### Finding the thickness of a film with (11-20) faces that gives AlBN2 (P3m1) the wanted surface energy

For AlBN2 (P3m1), we look for the thickness of a film with (11-20) faces at which the surface energy comes to 1.24 J/m², allowing 0.04 J/m² either way. We use PET-MAD-S 1.6+D3(BJ) in UPET for each calculation. Only the settings 4.3, 7.1, 10 and 12.8 Å can be used for the runs, so we have to pick from this list.

The first run, at 12.8 Å, gives 0.89 J/m². Here is what we know so far: the first run used the end of the range, and its value is too low. The remaining settings all lie on one side of it. Trying 7.1 Å next, we get 1.36 J/m². Between 7.1 Å and 12.8 Å the value passes the target, so we run at 10 Å next and get 1.23 J/m². This result is within the tolerance, and we are done after three runs.